**Locating a specified density among crystals that contain hydrogen**

Among 12 crystals that contain hydrogen, one with a density of 2.979 g/cm³, within 0.300 g/cm³, is sought. Calculations use PBE in the unnamed plane-wave code, one candidate per run.

For guidance, the already known mean atomic mass of the candidates is tabulated below.

```
candidate  structure  mean atomic mass (u)
In8H              Pm                 102.2
MnH4           Fm-3m                  11.8
Sc2H            Pmna                  30.3
Tl3H2           R-3m                 123.0
Rh16H          P-6m2                  96.9
BaTaH4          Pmm2                  53.7
Hf3H4           Pmmm                  77.1
CdH             R-3m                  56.7
Sr3CuH2        P-62m                  54.7
NaH8           Pm-3m                   3.5
BeH2           Im-3m                   3.7
BiH4           F-43m                  42.6
```

The choice of candidate follows a trend seen in earlier results for crystals that contain hydrogen. There, a higher mean atomic mass mostly comes with a higher density.

The first candidate is BaTaH4, with a density of 7.993 g/cm³. Since the value exceeds the target, NaH8 is chosen next for its lower mean atomic mass of 3.5 u. Result: 0.806 g/cm³. A straight line through the last two results places the target at a mean atomic mass of about 18.7 u. Of the remaining candidates, MnH4 is nearest, at 11.8 u, and gives 2.975 g/cm³. This crystal satisfies the requirement, so no further candidates are checked. Total: three runs.